Which of 15 crystals that contain zirconium has a band gap of 3.38 eV, within 0.20 eV? The band gap is calculated with r2SCAN in the unnamed code, one candidate at a time.

Earlier calculations provide the mean nearest-neighbour distance for all candidates, as shown here.

```
candidate,structure,mean nearest-neighbour distance (Å)
ZrTiSi2,Pmc2_1,2.5385
ZrHf3O8,P2/m,2.0884
ZrHfC2,P4/mmm,2.3380
ZrTiZn2O6,C2/m,1.9377
ZrTi3N4O2,Amm2,1.8996
Zr2RuN,P6_3/mmc,2.4116
Zr3Mn3Ir3Si2Ge,Imm2,2.6405
ZrHf2VN4,P3m1,2.2069
ZrV6N7,R-3,1.9404
ZrSnS3,R3m,2.5127
ZrO2,P2_1/c,2.0872
Zr2TaSbN4,P-6m2,2.2554
ZrSi7C8,Pm,1.8951
ZrTaGe2,P4/mmm,2.6606
Y2Zr2O7,Fd-3m,2.1336
```

Within crystals that contain zirconium, earlier data link a larger mean nearest-neighbour distance with a smaller band gap in most cases. This guides the choice, and the rule is not applied beyond crystals that contain zirconium.

First candidate: ZrSnS3, giving 1.03 eV. This is too low, so a crystal with a smaller mean nearest-neighbour distance is next: Y2Zr2O7, with 2.1336 Å. It gives 3.40 eV. The search stops here, since this crystal meets the target. Total: two runs.